## A chosen uniaxial stress for MnCoNi6 (P4/mmm), reached by varying the strain along [001] under uniaxial stress

The target for MnCoNi6 (P4/mmm) is a uniaxial stress of -1.616 GPa, within 0.400 GPa. The setting to find is the strain along [001] under uniaxial stress, and PBEsol calculations in VASP are used for it. Keep in mind that runs are restricted to -2, -1, +1 and +2 %.

At +2 %, the result is 3.703 GPa. So far the result is too high. We know that more stretching needs more tensile stress. That points to -1 %, which gives -1.755 GPa. That is within the tolerance, so the search stops here. By interpolation between the runs, the exact target of -1.616 GPa would lie at about -0.92 %.